Target: a band gap on the k-point mesh of 2.98 eV, within 0.10 eV. Candidates: 13 crystals of space group C2/c. Method: PBE+U in VASP 6.6.1, one candidate per run. A gap below 0.1 eV counts as zero.

The candidates and their known mean atomic masses:

```json
[
  {"candidate": "TlNi2PbF9", "mean atomic mass (u)": 54},
  {"candidate": "TaCoPbO5", "mean atomic mass (u)": 66},
  {"candidate": "NiAg4O3", "mean atomic mass (u)": 67},
  {"candidate": "CaCrF5", "mean atomic mass (u)": 27},
  {"candidate": "Li2FeF5", "mean atomic mass (u)": 21},
  {"candidate": "LiCrSi2O6", "mean atomic mass (u)": 21},
  {"candidate": "K3MnSn2O7", "mean atomic mass (u)": 40},
  {"candidate": "RbGdMo2O8", "mean atomic mass (u)": 47},
  {"candidate": "BaAl2Fe2O7", "mean atomic mass (u)": 35},
  {"candidate": "K2Ni3O4", "mean atomic mass (u)": 35},
  {"candidate": "CrNiAgF6", "mean atomic mass (u)": 37},
  {"candidate": "NaVSiO5", "mean atomic mass (u)": 23},
  {"candidate": "LiMn3F7", "mean atomic mass (u)": 28}
]
```

The choice of the next candidate follows a trend from earlier results for crystals of space group C2/c: where the mean atomic mass is higher, the band gap on the k-point mesh is mostly smaller.

The calculation for Li2FeF5 comes first and yields 3.87 eV.

This is too high, so the next candidate has a higher mean atomic mass: BaAl2Fe2O7, with 35 u. It gives 2.99 eV.

The crystal meets the criterion, so no further candidate is needed. Total: two runs.